# Finding a crystal with the right maximum zone-centre phonon frequency without LO shift among crystals of space group I-42m

The task is to find, among 13 crystals of space group I-42m, a crystal with a maximum zone-centre phonon frequency without LO shift of 206.4 cm⁻¹, to within 20.0 cm⁻¹, calculating one candidate at a time with MACE-MPA-0 in MACE 0.3.16.

Here is the volume per atom for each candidate, taken from earlier calculations:

| candidate | volume per atom (Å³) |
|---|---|
| Cu2ZnSnSe4 | 23.92 |
| SrNb2PbO6 | 13.72 |
| TiMnCu2S4 | 19.58 |
| Zr3HfS8 | 20.97 |
| CaZr2PbO6 | 14.11 |
| ZnCu2GeSe4 | 22.59 |
| CaHf2PbO6 | 13.65 |
| CaTi2PbO6 | 12.07 |
| NaLaPb2O6 | 14.95 |
| Ga3AlAs4 | 23.58 |
| CaMgTi2O6 | 11.04 |
| SrTi2PbO6 | 12.41 |
| RbScNb2O6 | 12.79 |

For crystals of space group I-42m, earlier results show that the volume per atom and the maximum zone-centre phonon frequency without LO shift mostly move in opposite directions, with a larger volume per atom going along with a lower maximum zone-centre phonon frequency without LO shift, and that guides the search.

The first calculation is for TiMnCu2S4, and the result is 371.2 cm⁻¹. The result is too high, so a crystal with a larger volume per atom comes next: ZnCu2GeSe4, with a volume per atom of 22.59 Å³. It gives 242.7 cm⁻¹. Drawing a straight line through the last two points, the target should sit near a volume per atom of 23.44 Å³. The closest remaining candidate is Ga3AlAs4, at 23.58 Å³, which gives 329.5 cm⁻¹. That went the wrong way: Ga3AlAs4 takes us further from the target, which shows the volume per atom alone doesn't decide it. We keep going. We're above the target, so we pick Cu2ZnSnSe4, whose volume per atom of 23.92 Å³ is larger. That gives 210.7 cm⁻¹. This is the one we wanted, and the search ends after four runs.